**Finding the pressure that gives CoPdRu2Si8 (R3m) a target lattice parameter a**

At which pressure does the lattice parameter a of CoPdRu2Si8 (R3m) reach 3.771 Å, within 0.005 Å? We answer this with a series of PBEsol calculations in VASP 6.6.1. Only the settings 0, 3, 6 and 9 GPa were available for the calculations, and any answer must be drawn from them.

Starting at 3 GPa, the calculation returns 3.762 Å. The value so far was too low. Because pressure usually shortens the lattice parameters, the next run used 0 GPa, which gave 3.786 Å. The target of 3.771 Å falls between the results for 0 GPa and 3 GPa, and since no setting lies between these two, the search stops here without success. Of the pair, 3 GPa comes closest, at 3.762 Å. A linear estimate between the two gives about 1.9 GPa.